To find which of 13 crystals of two elements came to a density of 3.0 g/cm³, within 0.2 g/cm³, candidates were calculated singly in VASP 6.6.1 with PBE.

Each candidate's mean atomic mass had been known before the search and is given here.

```
candidate,structure,mean atomic mass (u)
BiO5,P-43m,48.16
LiSe,Pmmn,42.96
Zr2O,cubic Laves,66.15
Mg2C,antifluorite,20.21
Al7Cu,P-43m,31.55
CuH4,Cmmm,13.52
CdTe,P6_3/mmc,120.00
B3As5,I-43m,50.88
Si3N4,P1,20.04
CdTe2,R-3m,122.54
TlMo2,cubic Laves,132.09
Be3Br2,R-3c,37.37
Si3C4,P4mm,18.90
```

Among crystals of two elements, a higher mean atomic mass had mostly gone with a higher density in earlier results. The choice was guided by this. For the first candidate, BiO5, the result was 5.8 g/cm³. The result was too high, so a crystal with a lower mean atomic mass was taken next: Si3C4, whose mean atomic mass is 18.90 u. It gave 3.0 g/cm³. This was the crystal sought, and the search ended after two runs.